Target minimum direct gap 0.67 eV, tolerance 0.05 eV, among 10 crystals of space group P3m1 that contain sulfur. Calculations one candidate at a time, revPBE in GPAW. The structures used here were first relaxed with PBEsol.

Known in advance for all candidates: the mean atomic mass.

```
candidate  mean atomic mass (u)
ZnCdSeS                      72
MgZn2S3                      42
CdZnS2                       60
MgZn2HgS4                    60
ZnHgS2                       83
MgZnHgS3                     64
Zn4SeS3                      55
Mg3TeSeS                     52
Zn3TeSeS                     72
MgZn2CdS4                    49
```

Guide for the search: in crystals of space group P3m1 that contain sulfur, earlier results pair a higher mean atomic mass mostly with a smaller minimum direct gap.

First candidate: Zn4SeS3, with a minimum direct gap of 1.79 eV. The result is too high. The next candidate is ZnCdSeS, with a higher mean atomic mass of 72 u. It gives 0.70 eV. This crystal is the one sought. Search complete.